I sought the shear strain between [0001] and [1-100] at which the band gap of WMoTeO9 (P3m1) reaches 1.44 eV within 0.01 eV, using PBEsol calculations in VASP 6.6.1. Calculations can be carried out only at the following settings: 0, +1.5, +3 and +4.5 %.

The first run, at 0 %, gave 1.34 eV. My first run, at an end of the range of settings, fell short of the target. With every remaining setting on one side of it, I continued with +3 % and obtained 1.39 eV. The last step moved in the right direction but not far enough, so I went on to +4.5 %, which gave 1.44 eV. This is close enough to 1.44 eV to fall within the tolerance, so no further runs were needed.